Crystals that contain potassium: selection by maximum zone-centre phonon frequency without LO shift

Sought: a crystal, out of 12 crystals that contain potassium, whose maximum zone-centre phonon frequency without LO shift is within 10.00 cm⁻¹ of 774.52 cm⁻¹. Method: MACE-MPA-0. Program: MACE. One candidate per run. The candidates and their mean nearest-neighbour distance, taken from earlier calculations:

| candidate | mean nearest-neighbour distance (Å) |
|---|---|
| KZr2BiO6 (C2/m) | 2.1220 |
| KScSn2O6 (Amm2) | 2.1111 |
| KAlSnO4 (P31c) | 1.9639 |
| KLaTaInO6 (P4mm) | 2.1671 |
| K2NbSbO6 (P4/mmm) | 2.1808 |
| KYMgN2 (P-4m2) | 2.4031 |
| KLuTi2O6 (Amm2) | 2.0028 |
| KYNb2O6 (P4/mmm) | 2.1786 |
| KYCo2O6 (P4/mmm) | 2.0422 |
| KScHf2O6 (I-42m) | 2.1606 |
| K3ICl2 (P-6m2) | 3.2894 |
| K2TaBiO6 (Fm-3m) | 2.2053 |

Among crystals that contain potassium, a larger mean nearest-neighbour distance mostly goes with a lower maximum zone-centre phonon frequency without LO shift, according to earlier results. The choice of the next candidate follows this trend.

KYNb2O6 is taken first. Result: 632.71 cm⁻¹.

Too low. Moving to a smaller mean nearest-neighbour distance, KAlSnO4 (1.9639 Å) is calculated next and gives 901.59 cm⁻¹.

Linear estimate from the last two points: target at a mean nearest-neighbour distance of about 2.0654 Å. Closest remaining candidate: KYCo2O6, at 2.0422 Å. Result: 501.41 cm⁻¹.

The value is below the target. The next candidate, KLuTi2O6, has a smaller mean nearest-neighbour distance (2.0028 Å) and gives 772.74 cm⁻¹.

This meets the target within the tolerance, and the search among the crystals ends here.